Finding the biaxial strain in its plane that gives LiBiCl4 (single layer) a set band gap

At which biaxial strain in its plane would the band gap of LiBiCl4 (single layer) come to 2.88 eV, within 0.01 eV? We answered this with PBEsol runs in FLEUR. All structures had first been relaxed with PBE. The available runs covered -1.5, -0.75, 0, +0.75 and +1.5 % and no other settings.

Starting at 0 %, we obtained 2.81 eV. The result fell short of the target. To find the direction, a second run followed at +1.5 %, which gave 2.76 eV.

Following a straight line through the previous two runs to about -2.10 %, we ran at the nearest setting, -1.5 %, and obtained 2.88 eV. This was within the tolerance, and the search ended after three runs.